This study searches for the share of Cl replaced by Br that brings the volume per atom of CsMgCl3 (R-3m) to 27.6 Å³, to within 0.2 Å³, using r2SCAN calculations in VASP 6.6.1. Runs can be performed at 0, 11.1, 55.6, 77.8 and 100 %, and at no settings in between.

At 55.6 %, the first calculation gives a value of 30.2 Å³.

The first value lies above the target, but with only one point the direction is unclear. A second run at 0 % gives 27.5 Å³.

Since this falls within the tolerance, the search is finished.